Which of 16 crystals that contain sulfur has a band gap of 1.4 eV, within 0.1 eV? The band gap is calculated with PBE in ABINIT 10.8.3 for one candidate at a time. Each candidate's mean atomic mass is known beforehand and appears in the table below.

| candidate | structure | mean atomic mass (u) |
|---|---|---|
| Li4ZrS3O | Cmc2_1 | 25.7 |
| Ca4TeS3 | Pm-3m | 48.0 |
| NaSbSeS | R3m | 63.9 |
| SnPbSeS | P4/mmm | 109.2 |
| ZnS | zinc blende | 48.7 |
| KYS2 | R-3m | 48.0 |
| Pb4SeS3 | R-3m | 125.5 |
| In2Te2S | Cm | 103.4 |
| HfSnS4 | I4_1/a | 70.9 |
| Zn2Si2Te3S3 | C2/m | 66.6 |
| Zn2CdS3 | P3m1 | 56.6 |
| GeSnTeS | P4/mmm | 87.8 |
| PbS | rock salt | 119.6 |
| RbLiSO | P3m1 | 35.1 |
| Cd5TeSe2S2 | I-4m2 | 91.2 |
| AlAgSeS | Cc | 61.5 |

Since earlier results for crystals that contain sulfur show a higher mean atomic mass mostly going with a smaller band gap, the candidates are chosen accordingly.

First comes ZnS, with a band gap of 2.0 eV. With the result above the target, Zn2Si2Te3S3 is chosen for its higher mean atomic mass of 66.6 u. It gives 0.0 eV. Linear estimation from the last two results suggests a mean atomic mass of about 54.1 u. Nearest among those left is Zn2CdS3, with 56.6 u, which gives 1.4 eV. The crystal thus meets the target within the tolerance, and the search ended.